Task: find the strain along [0001] under uniaxial stress at which MoSe2 (P6_3/mmc) has a band gap of 0.758 eV (tolerance 0.008 eV). Calculations are run with rev-vdW-DF2 in VASP. Calculations can be carried out at -3, -2, -1 and 0 % and at no other settings.

The first run is made at 0 %. Result: 0.805 eV.

Since the first run, at the outermost setting, came out too high, the search is confined to the settings on one side of it. The next run, at -1 %, gave 0.755 eV.

This falls within the tolerance, so no further settings were tried.